Search for a target band gap among films that contain aluminium

Which of 13 films that contain aluminium has a band gap of 2.6 eV, within 0.1 eV? To answer this, the band gap is computed with PBE, using GPAW 26.7.0, for one candidate at a time. For each candidate, the mean nearest-neighbour distance has already been calculated. These values are given in the table that follows.

| candidate | crystal structure | film | mean nearest-neighbour distance (Å) |
|---|---|---|---|
| Al6Cd2Sn(100) | – | 9 Å, Sn at the surface | 2.8076 |
| Li3Al5Ag2(110) | – | 11 Å, Ag at the surface | 2.7166 |
| AlGaAu(110) | half-Heusler | 10.8 Å | 2.6351 |
| GaAlSb2(010) | Cm | 5.5 Å | 2.8691 |
| Al2GaSbAs2(010) | Cm | 8.4 Å | 2.5047 |
| AlGa2SbAs2(11-20) | P3m1 | 10.4 Å | 2.5114 |
| Al2CoNi(110) | P4/mmm | 4.1 Å | 2.4793 |
| Al2B3As5(100) | C2 | 4.1 Å | 2.1017 |
| Al2Cu(101) | I4/mcm | 3.8 Å | 2.4909 |
| AlGa2As3(100) | Imm2 | 6.1 Å | 2.4795 |
| AlAgSeS(010) | Cc | 12.5 Å | 2.3769 |
| AlN(10-10) | wurtzite | 10.8 Å | 1.8535 |
| Al2O3(100) | C2/m | 11.6 Å | 1.8075 |

In earlier results for films that contain aluminium, those with a larger mean nearest-neighbour distance mostly had a smaller band gap. The search relies on this trend when choosing candidates.

For the first candidate, AlGa2SbAs2(11-20), the calculated band gap is 0.8 eV. The value falls short of the target. The next choice is Al2B3As5(100), which has a smaller mean nearest-neighbour distance of 2.1017 Å, and the calculation gives 0.3 eV. With Al2B3As5(100), the result moves away from the target rather than toward it. The mean nearest-neighbour distance is evidently not all that counts, and further candidates are needed. Since the result is below the target, a crystal with a smaller mean nearest-neighbour distance is chosen next. This is Al2O3(100), whose mean nearest-neighbour distance is 1.8075 Å, and its result is 4.3 eV. The last two results, joined by a straight line, indicate a mean nearest-neighbour distance of about 1.9325 Å. The next candidate is therefore AlN(10-10), whose mean nearest-neighbour distance of 1.8535 Å is closest, and the calculation gives 2.6 eV. Since this result is within the tolerance of the target value, the search among the candidates is complete.